Using PBEsol in Quantum ESPRESSO 7.5, we calculated the electron affinity of one candidate at a time, looking among 10 films that contain tellurium for a value of 4.45 eV within 0.05 eV.

Earlier calculations had given the band gap for every candidate. These values are collected in the following table.

| candidate | crystal structure | film | band gap (eV) |
|---|---|---|---|
| Pb4TeSeS2(100) | C2/m | 7.0 Å | 0.4 |
| Cd2Hg2Te3Se(11-20) | P3m1 | 9.1 Å | 1.0 |
| Bi2TeO2(101) | I4/mmm | 7.6 Å | 0.9 |
| CdPbTeSe(11-20) | R3m | 6.4 Å | 1.6 |
| Zn2TeS(11-20) | R3m | 4.0 Å | 2.6 |
| Cd3Hg2Te5(100) | I-4m2 | 4.6 Å | 1.5 |
| CaMgTe2(110) | – | 9 Å, Mg at the surface | 0.9 |
| KInTe2(101) | I4/mcm | 5.5 Å | 1.8 |
| LiScTe2(11-20) | R3m | 6.9 Å | 1.1 |
| BaHfTe3(100) | Pnma | 16.1 Å | 0.7 |

For films that contain tellurium, earlier results indicated that a larger band gap mostly went with a smaller electron affinity. We used this to choose among the candidates. Starting with Bi2TeO2(101), we found an electron affinity of 3.21 eV. Since the value was below the target, the search moved to a smaller band gap with Pb4TeSeS2(100), at 0.4 eV, which gave 4.88 eV. The linear estimate from the last two runs was a band gap of about 0.5 eV. Among the crystals left, BaHfTe3(100), at 0.7 eV, was nearest, and its calculation gave 4.44 eV. The result was within the tolerance of the target, which identified this crystal as the one sought.